### Finding the biaxial strain in the (10-10) plane that gives ScB2 (P6/mmm) a chosen electron mean free path at 300 K

The aim is to find the biaxial strain in the (10-10) plane that brings the electron mean free path at 300 K of ScB2 (P6/mmm) to 14.1 nm, to within 0.1 nm. Each run is a calculation with r2SCAN in the unnamed plane-wave code. Calculations are available only at -1.6, -0.8, 0, +0.8 and +1.6 %.

Starting at 0 %, the result is 13.5 nm.

Too low so far. A second run at +0.8 % is needed to see which way to go, and it gives 12.8 nm.

The last two runs, joined by a straight line, point to about -0.69 %. The nearest setting on offer is -0.8 %. It gives 14.1 nm.

The target is reached within the tolerance, and the search finishes here.

The following table gives every run mentioned above, listed in the order they were made.

| strain (%) | electron mean free path at 300 K (nm) |
|---|---|
| 0 | 13.5 |
| 0.8 | 12.8 |
| -0.8 | 14.1 |